The task: find the pressure at which PbSe (rock salt) has a volume per atom of 29.419 Å³, give or take 0.050 Å³. Each trial is a SevenNet-0 calculation run in SevenNet 0.13.0. Only the settings 0, 0.5, 1 and 1.5 GPa are open to us, so we work with these.

As a starting point we take 0.5 GPa, which gives 29.769 Å³.

So far the result is too high. Here it helps that pressure lowers the volume per atom. Following that, we move to 1 GPa, which gives 29.438 Å³. This meets the target of 29.419 Å³ within the tolerance, which took two runs in all.